Calculations with LDA in VASP 6.6.1 determine the strain along [1-100] under uniaxial stress at which the uniaxial stress of MgZn3O4 (P3m1) comes to -0.9 GPa, within 0.2 GPa. Settings other than -1.6, -0.8, +0.8 and +1.6 % are not available.

First run: +0.8 %, with 1.0 GPa. With the value too high and given that more stretching needs more tensile stress, the next run uses -1.6 %. It gives -1.9 GPa. The last two runs, joined by a straight line, reach the target at about -0.77 %. The run at -0.8 %, the nearest setting, yields -1.0 GPa. This meets the target within the tolerance, and no further runs are needed.